Crystals that contain gallium: selection of a crystal with a given minimum direct gap

This search concerns 14 crystals that contain gallium, of which one with a minimum direct gap within 0.10 eV of 2.29 eV is to be found. Each candidate is evaluated separately in SIESTA with RPBE. All structures were relaxed beforehand with PBEsol, and these geometries were kept for the present calculations.

Known values of the mean atomic mass for all candidates are given in the following table.

| candidate | structure | mean atomic mass (u) |
|---|---|---|
| ScGa2B3N6 | Cm | 25.07 |
| YAl2GaO6 | Pm | 30.86 |
| Ga3InO6 | Cm | 42.00 |
| YGa3In2N6 | P3m1 | 50.98 |
| ScAl2GaO6 | Pm | 26.46 |
| ScGaIn2O6 | R3 | 44.03 |
| Ga2CdO4 | spinel | 45.12 |
| Al2Ga3InN6 | Cm | 38.50 |
| AlGaO3 | R32 | 28.94 |
| AlGa2In2P5 | R3m | 55.09 |
| Sc2AlGa3N6 | P3m1 | 34.18 |
| Ti2GaTlS6 | Pmm2 | 56.22 |
| AlGaIn4P6 | P3m1 | 61.82 |
| Al4Ga4Sb3As5 | Pm | 70.42 |

In earlier results for crystals that contain gallium, the mean atomic mass and the minimum direct gap mostly move in opposite directions: a higher mean atomic mass goes with a smaller minimum direct gap. This trend is used in selecting the next candidate.

The search begins with Al4Ga4Sb3As5, giving 0.41 eV. To bring the value up, the next pick had a lower mean atomic mass. It was YGa3In2N6, whose mean atomic mass was 50.98 u, and the result was 0.76 eV. As the last result is too low, Sc2AlGa3N6, with a lower mean atomic mass (34.18 u), was calculated next and gave 1.94 eV. A linear estimate from the last two points places the target near a mean atomic mass of 29.20 u. The closest remaining candidate is AlGaO3, at 28.94 u, which yielded 4.28 eV. A straight line through the last two results put the target at a mean atomic mass of about 33.40 u. Of the remaining candidates, YAl2GaO6 came nearest (30.86 u) and gave 2.28 eV. The value falls within the tolerance, so the search was stopped at this crystal.